Goal of this workflow: a minimum direct gap of 0.675 eV (within 0.010 eV) for SiSn (C2/c), reached by adjusting the biaxial strain in the (001) plane. Each run is a PW91 calculation in PySCF. Structure relaxation was done in an earlier step, using PBE. Calculations are possible at -1, -0.5, 0, +0.5 and +1 %, and at no other settings.

At +0.5 %, the first calculation comes out at 0.499 eV. This is too low. To find out which way the value moves, we make a second run at +1 % and get 0.427 eV.

Drawing a straight line through the last two points puts the target near -0.72 %. We run at -0.5 %, the closest setting we can use, and get 0.628 eV. A linear estimate from the last two runs suggests -0.85 %. The nearest setting on offer is -1 %, and it gives 0.672 eV. This meets the target within the tolerance. The search took four runs in total.